Choosing the pressure for a wanted volume per atom of PdPtTe2 (P-3m1)

Question: at which pressure does the volume per atom of PdPtTe2 (P-3m1) reach 21.108 Å³, within 0.030 Å³? Calculations with PBEsol in ABINIT 10.8.3 answer it. Settings are limited to 0, 1, 2, 3 and 4 GPa.

At 0 GPa, the first run gives 21.454 Å³.

The value so far is too high. Since pressure lowers the volume per atom, the next run uses 2 GPa, which gives 21.114 Å³. The run at 2 GPa gives 21.114 Å³, which meets the target of 21.108 Å³.